**Adjustment of the thickness of a film with (11-20) faces for a chosen mean nearest-neighbour distance of Si3C (R3m)**

I searched for the thickness of a film with (11-20) faces at which the calculated mean nearest-neighbour distance of Si3C (R3m) equals 1.9857 Å within 0.0010 Å. All runs used PET-OMat-S in UPET. I could run the calculations only at the following settings: 4.9, 6.6, 8.2 and 9.9 Å.

A first run at 8.2 Å resulted in 1.9981 Å. Too high a value and no indication of direction led to a second run, at 4.9 Å, which yielded 1.9832 Å. With the target bracketed by 4.9 Å and 8.2 Å, I chose 6.6 Å, which lies in between, and obtained 1.9860 Å. With this value inside the tolerance, I ended the search, having made three runs.